Setting the Fermi velocity of Pt3Rh (Cu3Au type) through the biaxial strain in the (001) plane

The biaxial strain in the (001) plane is sought at which the Fermi velocity of Pt3Rh (Cu3Au type) reaches 3.332 ×10⁵ m/s, within 0.009 ×10⁵ m/s. This is answered by calculations with vdW-DF-cx in VASP. Runs are possible only at -1.2, 0, +1.2 and +2.4 %.

First, 0 % is tried. It gives 3.505 ×10⁵ m/s.
This result is too high. To find the direction, a second run is needed. At +2.4 %, it gives 3.336 ×10⁵ m/s.
This is within the tolerance, and the search ends.